Among 12 crystals that contain sulfur, the aim is to find one with a minimum direct gap of 1.76 eV, within 0.07 eV, calculating one candidate at a time with PBE in SIESTA. All calculations start from structures relaxed earlier with r2SCAN. Already known for all candidates, the mean atomic mass is collected in the table below.

<table>
<tr><th>candidate</th><th>structure</th><th>mean atomic mass (u)</th></tr>
<tr><td>Ag3PS3</td><td>R3c</td><td>64.39</td></tr>
<tr><td>Hf2Sn2SeS7</td><td>Cm</td><td>74.82</td></tr>
<tr><td>Pb4TeSeS2</td><td>I-4m2</td><td>137.44</td></tr>
<tr><td>HfSnSO2</td><td>P4/mmm</td><td>72.25</td></tr>
<tr><td>AlAgS2</td><td>I-42d</td><td>49.74</td></tr>
<tr><td>Mg3Zn3SeS5</td><td>P3m1</td><td>42.36</td></tr>
<tr><td>BaPdS2</td><td>Imma</td><td>76.97</td></tr>
<tr><td>Cd2HgSeS2</td><td>Cm</td><td>94.75</td></tr>
<tr><td>Cs2S3</td><td>Cmc2_1</td><td>72.40</td></tr>
<tr><td>CdPbS2</td><td>I4/mcm</td><td>95.93</td></tr>
<tr><td>Ag3BiS3</td><td>R3c</td><td>89.82</td></tr>
<tr><td>Zn2SeS</td><td>P3m1</td><td>60.45</td></tr>
</table>

As earlier results for crystals that contain sulfur show, those with a higher mean atomic mass tend to have a smaller minimum direct gap, which serves as a guide in choosing candidates.

For CdPbS2, the first candidate, the minimum direct gap comes out as 0.16 eV. Next comes Mg3Zn3SeS5, chosen for its lower mean atomic mass of 42.36 u because the last result was too low, and it yields 2.09 eV. Drawing a straight line through the last two results places the target near a mean atomic mass of 51.52 u. The closest remaining candidate is AlAgS2, with 49.74 u, which yields 2.22 eV. Moving away from the target, the result for AlAgS2 runs against the rule of thumb, and mean atomic mass evidently is not all that counts. The search goes on. Next comes Ag3PS3, chosen for its higher mean atomic mass of 64.39 u because the last result was too high, and it yields 1.75 eV. This crystal is therefore the one that was sought.